A screen of crystals that contain iridium for a chosen mean nearest-neighbour distance

The search covers 11 crystals that contain iridium. Target: a mean nearest-neighbour distance of 2.6724 Å, within 0.0100 Å. Each run is one PBEsol calculation in the unnamed plane-wave code for one candidate.

The mean atomic mass is already known for each candidate. The table lists it.

| candidate | mean atomic mass (u) |
|---|---|
| NiIr2RuSi8 (Pmmm) | 64 |
| Al4NiIr2Ru (R-3m) | 82 |
| V2Ir3Ru3 (R-3m) | 123 |
| NbIr (Pmma) | 143 |
| TiMnIrGe (F-43m) | 92 |
| Ni2Ir2SiGe (P4mm) | 100 |
| Al3NiIrRu (P3m1) | 72 |
| CuIr2W (P4/mmm) | 158 |
| PtIr3 (P-6m2) | 193 |
| Mn2PdIr (C2/m) | 102 |
| IrMo (P-3m1) | 144 |

We use a trend from earlier results. In crystals that contain iridium, the mean nearest-neighbour distance is mostly larger when the mean atomic mass is higher.

For Al4NiIr2Ru, the first candidate, the mean nearest-neighbour distance is 2.5340 Å.

Since the result is too low, we choose a crystal with a higher mean atomic mass. This is V2Ir3Ru3, at 123 u. Its result is 2.6673 Å.

The result is within the tolerance of the target. We have found the crystal.